To find the pressure that gives MgGeO3 (C2/c) an effective hole mass of 2.026 mₑ within 0.006 mₑ, I ran a series of PBE calculations with VASP 6.6.1. Only a fixed set of settings could be run, namely 0, 1.5, 3, 4.5 and 6 GPa.

At 3 GPa, the first calculation yielded 2.041 mₑ. The value was too high. Since one run alone does not indicate the direction, a second run followed at 1.5 GPa, giving 2.101 mₑ. The change went the wrong way. A run at 4.5 GPa, in the opposite direction, gave 2.027 mₑ. Since this value lies within the tolerance, no further runs were needed, and the search took three runs in total.